This section looks for a band gap of 0.9 eV, to within 0.1 eV, among 11 crystals that contain indium. The band gap of each candidate is computed separately with HSE06@PBE in GPAW 26.7.0. All calculations start from structures relaxed with r2SCAN. The table below gives the known mean atomic mass of every candidate.

| candidate | structure | mean atomic mass (u) |
|---|---|---|
| In2ICl | P4/mmm | 98.00 |
| Ga3InP4 | P3m1 | 55.99 |
| In3AsP2 | Imm2 | 80.22 |
| AlInPO5 | P1 | 31.60 |
| GaIn2P3 | Imm2 | 65.38 |
| Al8In2As5P5 | Cm | 48.75 |
| Ga4In2SbAs3P2 | P1 | 76.42 |
| Y2GaInS6 | P-6m2 | 55.47 |
| InP | R-3m | 72.90 |
| LiInS2 | I4_1/amd | 46.47 |
| Ga3InB2P6 | C2 | 44.29 |

Since earlier results for crystals that contain indium mostly pair a higher mean atomic mass with a smaller band gap, the candidates are chosen accordingly. The first candidate is Y2GaInS6, with a band gap of 1.2 eV. Being above the target, this calls for a higher mean atomic mass. GaIn2P3, at 65.38 u, gives 1.5 eV. Against the rule of thumb, the value for GaIn2P3 departs from the target. The mean atomic mass is therefore only a partial guide, and the search continues. Being above the target, this calls for a higher mean atomic mass. In3AsP2, at 80.22 u, gives 0.9 eV. This crystal satisfies the tolerance and is the one looked for, and the search concludes after three runs.